The thickness of a film with (11-20) faces at which the mean nearest-neighbour distance of ZrNbN2 (P-6m2) reaches 2.143 Å, within 0.004 Å, is determined from calculations with PET-MAD-S 1.6 in UPET. Runs can be carried out at 4.6, 6.1, 7.6 and 9.1 Å and at no other settings.

Starting at 4.6 Å, the calculation yields 2.082 Å. Since the value at the extreme setting used first was too low, the search was continued on the only remaining side, with 6.1 Å. A value of 2.121 Å was obtained. The target has not yet been reached in the direction taken, and the search is continued at 7.6 Å, where 2.145 Å is obtained. This is within the tolerance of the target, 2.143 Å, and the search was ended after three runs.